We are given 11 crystals that contain nitrogen and need one with a shear modulus of 108 GPa, to within 4 GPa. Candidates are calculated one by one using MACE-MPA-0 in MACE 0.3.16.

Here are the candidates together with their formation energy, taken from earlier calculations.

```
candidate           formation energy (eV/atom)
AlB2N3 (I-4m2)                         -1.0305
YGaIn2N4 (I4/mmm)                      -0.2960
Ti5SnN8 (R-3m)                         -1.0555
Nb2VCN2 (P-3m1)                        -0.8274
Zr4Hf4SiCN6 (P2/m)                     -1.4165
TiCdN2 (I-42d)                         -0.7015
Hf4TaNb2VN8 (Fmm2)                     -1.4198
Al6As4PN (Pm)                          -0.5311
HfNbV2N4 (P4/mmm)                      -1.1732
Nb2V4N3 (C2/m)                         -0.8682
Sc2InN3 (Immm)                         -1.1994
```

To guide the choice, we use a trend from earlier results for crystals that contain nitrogen: those with a higher formation energy mostly have a lower shear modulus.

We begin with Sc2InN3 and obtain 120 GPa. To bring the value down, Ti5SnN8 is calculated (formation energy -1.0555 eV/atom, higher): 78 GPa. Drawing a straight line through the last two points suggests a formation energy of roughly -1.1583 eV/atom. We take HfNbV2N4, with -1.1732 eV/atom, and obtain 103 GPa. In this exercise the search finds no crystal. The results so far, read with the guiding rule, narrow the formation energy of the wanted crystal to the range from -1.1994 eV/atom to -1.1732 eV/atom. No untried candidate has a value in that range. The best result, 103 GPa, belongs to HfNbV2N4.